### Density of AlGa3P2N2 (P3m1) as a function of biaxial strain in the (0001) plane

I wanted to know at which biaxial strain in the (0001) plane the density of AlGa3P2N2 (P3m1) reaches 4.07 g/cm³, within 0.01 g/cm³. I answered this with calculations using PET-OMat-S in UPET 0.3.1. Only the settings 0, +0.8, +1.6 and +2.4 % are open to calculation here.

The first run, at 0 %, gives 4.22 g/cm³. So far the value is too high. Since stretching a crystal usually lowers its density, I moved to +1.6 %, which gives 4.12 g/cm³. A straight line through the two latest runs points to about +2.40 %. The nearest available setting is +2.4 %, where I obtained 4.07 g/cm³. That result lies close enough to the target of 4.07 g/cm³, and the search stops after three runs.